For Ru7B3 (P6_3mc), the biaxial strain in the (10-10) plane is sought at which the volume per atom comes to 11.25 Å³, with a tolerance of 0.02 Å³. The runs are r2SCAN calculations performed in VASP. Within the present scheme, calculations are possible exclusively at -2, -1, 0, +1 and +2 %.

At 0 %, the first calculation yields 11.38 Å³. The current value is too high. It is known that stretching a crystal usually gives it more volume. The search therefore moves to -2 %, which yields 11.15 Å³. A linear estimate from the last two runs gives about -1.1 %. Since -1 % is the nearest available setting, it is used next, yielding 11.26 Å³. The result is within the tolerance, so the search is complete after three runs.

For reference, the runs described above are tabulated below in the sequence in which they were carried out.

\begin{tabular}{lr}
\hline
strain (\%) & volume per atom (Å³) \\
\hline
0 & 11.38 \\
-2 & 11.15 \\
-1 & 11.26 \\
\hline
\end{tabular}